### Picking one of the crystals of space group P4mm by its elastic constant C44

Among 10 crystals of space group P4mm, we looked for one with an elastic constant C44 of 92.3 GPa, within 2.0 GPa. The elastic constant C44 was calculated with EAM in LAMMPS, candidate by candidate.

Each candidate had a volume per atom from previous calculations. These values are listed below.

| candidate | volume per atom (Å³) |
|---|---|
| Fe2Co3Pd3 | 12.742 |
| Co2NiCu4Pt | 11.805 |
| Fe2Co3Ni3 | 11.177 |
| Fe2Co3Pt3 | 12.380 |
| FeCoNiPt | 11.847 |
| Ti7Al4Cu3 | 16.216 |
| CoCuAg2 | 14.545 |
| Fe7Co4Ni3 | 11.442 |
| Fe2Ni3Pt3 | 12.205 |
| Fe2Co3Ag3 | 13.719 |

The choice followed earlier results for crystals of space group P4mm. In these, the elastic constant C44 was mostly lower where the volume per atom was larger. The search began with FeCoNiPt, which gave 103.1 GPa. That was too high. So a crystal with a larger volume per atom came next: Fe2Co3Pd3, with 12.742 Å³. It gave 95.4 GPa. Too high. The next candidate needed a larger volume per atom. Fe2Co3Ag3 had 13.719 Å³ and gave 80.8 GPa. The target window for volume per atom was set at 12.742 Å³ to 13.719 Å³. It followed from the earlier results and the rule that guided the search. No candidate left untried had a volume per atom inside it. The nearest value was Fe2Co3Pd3's, 95.4 GPa. The search ended there.